The study searches 10 crystals of the Cu3Au type for one with a bulk modulus of 78.90 GPa, within 9.00 GPa. We compute the bulk modulus for one candidate after another, using PBE in the unnamed plane-wave code. Earlier calculations give the volume per atom of each candidate, as the table lists.

| candidate | volume per atom (Å³) |
|---|---|
| Li3In | 19.01 |
| ScIn3 | 23.38 |
| LaIn3 | 27.59 |
| YIn3 | 25.18 |
| TaIr3 | 15.09 |
| NbZn3 | 15.26 |
| Au3Pt | 17.32 |
| Al3In | 19.31 |
| TaRu3 | 14.80 |
| TaCo3 | 12.01 |

The choice follows a trend in earlier results for crystals of the Cu3Au type: a larger volume per atom usually comes with a lower bulk modulus.

1. For TaCo3, the first candidate, we obtain a bulk modulus of 247.80 GPa.
2. The result exceeds the target. We therefore pick Li3In, whose volume per atom is larger at 19.01 Å³, and obtain 23.16 GPa.
3. From a linear estimate, the target lies at a volume per atom of about 17.27 Å³. Among the candidates left, Au3Pt is closest with 17.32 Å³, giving 163.62 GPa.

The screening stops at this point. For the target of 78.90 GPa, the results so far and the guiding rule call for a volume per atom between 17.32 Å³ and 19.01 Å³. None of the candidates still untried lies in that interval. Of the crystals computed, Li3In comes closest, with 23.16 GPa.